This search determines the share of S replaced by Se that brings the formation energy of HgS (Pnma) to -0.1520 eV/atom, within 0.0040 eV/atom. Calculations use rev-vdW-DF2 and are performed in VASP 6.6.1. Runs are available only at the following settings: 0, 25, 50, 75 and 100 %.

First run: setting 75 %, result -0.1176 eV/atom. Result too high. To establish the direction, the next run is at 50 %: -0.1352 eV/atom.

A straight line through the last two runs reaches the target at about 26 %. The nearest available setting is 25 %, which gives -0.1531 eV/atom. At 25 %, with -0.1531 eV/atom, the condition is fulfilled, and the search ends after three runs.